We're looking among 10 crystals of four elements for one with a band gap of 2.1 eV, to within 0.1 eV. We work through them one by one, using TPSS in VASP.

Let's start from what we have: the formation energy of every candidate, known from earlier calculations.

\begin{tabular}{lrr}
\hline
candidate & structure & formation energy (eV/atom) \\
\hline
TiRuBi2O6 & C2/m & -1.48 \\
Ca2ScTaO6 & Fm-3m & -3.13 \\
ZrNb2WN4 & P3m1 & -0.97 \\
AlGa2SbAs2 & P3m1 & -0.27 \\
Mg2AlAgSe4 & I-42m & -0.97 \\
MgSnSbP & I2\_12\_12\_1 & -0.22 \\
BaCaHf2O6 & Amm2 & -3.40 \\
Ba3Ti2SnO9 & Amm2 & -2.90 \\
HfTiSiGe & Pm & -0.53 \\
Al2InSb2As & P3m1 & -0.16 \\
\hline
\end{tabular}

In crystals of four elements, the trend from earlier results is that the band gap is mostly smaller where the formation energy is higher. We'll let that guide the choice.

We start with ZrNb2WN4, and its band gap comes out at 0.0 eV.

Since the result is below the target, we pick Ba3Ti2SnO9 with its lower formation energy of −2.90 eV/atom. That gives 2.3 eV.

Since the result is above the target, we pick TiRuBi2O6 with its higher formation energy of −1.48 eV/atom. That gives 0.0 eV.

If you put the results so far next to the rule that guided the search, the window for formation energy is −2.90 eV/atom to −1.48 eV/atom. That's where the crystal we're after should be. The trouble is that none of the remaining candidates lands there. Our nearest result is for Ba3Ti2SnO9: 2.3 eV.